**Band gap of ScInN2 (R-3m) as a function of thickness of a film with (11-20) faces**

Task: find the thickness of a film with (11-20) faces at which ScInN2 (R-3m) has a band gap of 0.64 eV (tolerance 0.04 eV). Method: r2SCAN+D3(BJ), in the unnamed plane-wave code. Runs can be made only at 4.9, 8.2, 11.5 and 14.8 Å.

First run, at 4.9 Å: 0.00 eV. The starting setting was at one end of the range, and it fell short. Hence only settings on the opposite side are left, and 11.5 Å is tried next, giving 0.65 eV. The result lies within the tolerance around the target 0.64 eV. The search stops after two runs.